**MgF2 (rutile): finding the biaxial strain in the (001) plane that gives a chosen density**

The task is to find the biaxial strain in the (001) plane that gives MgF2 (rutile) a density of 3.33 g/cm³, to within 0.01 g/cm³. The density is calculated with r2SCAN+D3(BJ) in VASP 6.6.1. Only the settings -3, -2, -1 and 0 % can be computed.

The search starts at −1 %, where the value is 3.29 g/cm³.

The value so far is too low. It is known that stretching a crystal usually lowers its density. The next setting is therefore −3 %, on the side this points to. It gives 3.38 g/cm³.

By a linear estimate, the target lies at about −1.9 %. The closest setting we can use is −2 %, which gives 3.33 g/cm³.

The tolerance is satisfied. The search therefore ends.